**Finding the biaxial strain in the (001) plane that gives ZnPdRuPb (P4mm) a target mean nearest-neighbour distance**

For ZnPdRuPb (P4mm), I searched for the biaxial strain in the (001) plane that brings the mean nearest-neighbour distance to 2.7448 Å ± 0.0020 Å. All runs used PET-MAD-S 1.6 in UPET. I can only run calculations at the following settings: -1.6, -0.8, 0, +0.8 and +1.6 %.

The first run, at 0 %, gave 2.7214 Å. The value so far is too low. Since stretching a crystal usually moves its atoms apart, I moved to +0.8 %, which gave 2.7324 Å.

From a straight line through the last two runs I expected the target near +1.70 %. The run at +1.6 %, the nearest setting, gave 2.7437 Å. The result lies within the tolerance of the target, so no further runs are needed.